The question here is which pressure gives Si3Sn (P3m1) a lattice parameter a of 3.96 Å, to within 0.01 Å. Calculations with PET-OMat-S, run in UPET, are used to answer it. Calculations are available only at the following settings: 0, 1.5, 3 and 6 GPa.

Run 1 is made at 0 GPa. It gives 4.00 Å.

The present result is too high, and pressure usually shortens the lattice parameters. This points to 1.5 GPa as the next setting. There the value comes out at 3.97 Å.

With this the target of 3.96 Å is met within the tolerance, and the search is complete.